Looking through crystals of four elements for a target value of effective hole mass

Goal: among 16 crystals of four elements, find one with an effective hole mass of 0.625 mₑ (tolerance 0.080 mₑ). Each candidate is calculated separately in SIESTA 5.4.2 at the LDA level. Before these calculations, all structures had been relaxed using PBEsol.

Each candidate already has a calculated band gap. These are:

| candidate | structure | band gap (eV) |
|---|---|---|
| Al5Ga2InN8 | Cm | 2.897 |
| ScAlInN3 | I4mm | 0.738 |
| Al4GaAs2P3 | Cm | 1.186 |
| BaSr3Sn2O8 | Cm | 2.670 |
| KLiTa2O6 | C2 | 4.121 |
| BaSrHf2O6 | Pmc2_1 | 3.480 |
| Mg2SiSnO6 | R3 | 3.464 |
| Zn6TeSe4S | P3m1 | 0.452 |
| AlInSn2O6 | R3 | 1.082 |
| KLiNb2O6 | R32 | 1.802 |
| YGa2BN4 | Cm | 1.221 |
| NaLiAs2Se4 | Cm | 0.521 |
| Zr2HfSnS8 | I-4 | 0.740 |
| NaLiNb2O6 | R3m | 2.372 |
| Ga2In3AsP4 | Imm2 | 0.535 |
| ZrHfGe2O8 | I-4m2 | 4.096 |

Earlier results for crystals of four elements show that those with a larger band gap mostly have a larger effective hole mass. This guides the choice.

Beginning with KLiTa2O6 gives 1.553 mₑ.

Since the value is too high, a crystal with a smaller band gap is chosen next. This is Al5Ga2InN8, with 2.897 eV, and it gives 0.583 mₑ.

This crystal fits the target, and the search ends after two runs.